**On the biaxial strain in the (0001) plane at which SrMn2As2 (P-3m1) attains a set volume per atom**

The biaxial strain in the (0001) plane is to be found at which SrMn2As2 (P-3m1) has a volume per atom of 22.739 Å³, within 0.050 Å³. Calculations are done with PBE in GPAW 26.7.0. No settings other than -1.6, -0.8, 0, +0.8 and +1.6 % are available for runs.

The first run is made at +1.6 %. Result: 23.009 Å³. So far the result is too high. It is known that stretching a crystal usually gives it more volume. The next setting was therefore 0 %, which gave 22.477 Å³. A linear estimate from the last two runs puts the target near +0.79 %. The closest setting available is +0.8 %, which gives 22.744 Å³. This is close enough to the target. The search was completed in three runs.